## Finding the biaxial strain in the (001) plane at which Sr2RuSnO6 (I4/m) reaches a target in-plane stress

To locate the biaxial strain in the (001) plane at which Sr2RuSnO6 (I4/m) attains an in-plane stress of -3.4 GPa within 0.5 GPa, we performed PBEsol calculations in VASP 6.6.1 at several settings. Runs are available at -1.6, -0.8, +0.8 and +1.6 % and at no other setting.

The first run, at -0.8 %, gives -2.3 GPa.

As the current result is too high and more stretching needs more tensile stress, the search continues on the side this indicates, with -1.6 %. That run gives -4.7 GPa.

The target of -3.4 GPa is bracketed by the results for -1.6 % and -0.8 %, two neighbouring settings, but both remain outside the tolerance. Of the two, -0.8 % comes closest with -2.3 GPa. Linear interpolation suggests that the target would be met at about -1.17 %.